The aim here is to find which of 15 crystals of space group I-4m2 that contain carbon has a shear modulus of 83.53 GPa within 4.00 GPa, calculating the shear modulus with PET-MAD-S 1.6 in UPET 0.3.1 for one candidate at a time. Previous calculations supply the formation energy for all candidates, listed in the table that follows.

```json
[
  {"candidate": "W2Ge3C5", "formation energy (eV/atom)": 0.52},
  {"candidate": "Ti4CN2", "formation energy (eV/atom)": -1.55},
  {"candidate": "Hf3W2C5", "formation energy (eV/atom)": -0.16},
  {"candidate": "Zr2Hf2CN2", "formation energy (eV/atom)": -1.49},
  {"candidate": "ZrTi2WC4", "formation energy (eV/atom)": -0.76},
  {"candidate": "V3W2C5", "formation energy (eV/atom)": 0.14},
  {"candidate": "Si4GeC5", "formation energy (eV/atom)": -0.20},
  {"candidate": "Nb4CN2", "formation energy (eV/atom)": -0.98},
  {"candidate": "VMoC", "formation energy (eV/atom)": -0.28},
  {"candidate": "TiMoC", "formation energy (eV/atom)": -0.48},
  {"candidate": "Si4SnC5", "formation energy (eV/atom)": -0.05},
  {"candidate": "Si2GeSnC2", "formation energy (eV/atom)": 0.41},
  {"candidate": "Ge4C", "formation energy (eV/atom)": 0.41},
  {"candidate": "NbVC", "formation energy (eV/atom)": -0.43},
  {"candidate": "TiSi4C5", "formation energy (eV/atom)": -0.28}
]
```

The choice of candidates was guided by a trend seen earlier for crystals of space group I-4m2 that contain carbon: where the formation energy is higher, the shear modulus is mostly lower. Si4GeC5 is taken first, and its shear modulus comes to 171.05 GPa. Since the result lies above the target, the next candidate has a higher formation energy. It is W2Ge3C5, at 0.52 eV/atom, and it gives 57.83 GPa. To raise the value, the search moves to a lower formation energy and takes Si4SnC5 (−0.05 eV/atom), which gives 151.69 GPa. Being too high, the result leads to Si2GeSnC2, a candidate with a higher formation energy of 0.41 eV/atom. Its calculation gives 84.41 GPa. The value is close enough to 83.53 GPa to identify this crystal as the one sought, after four runs.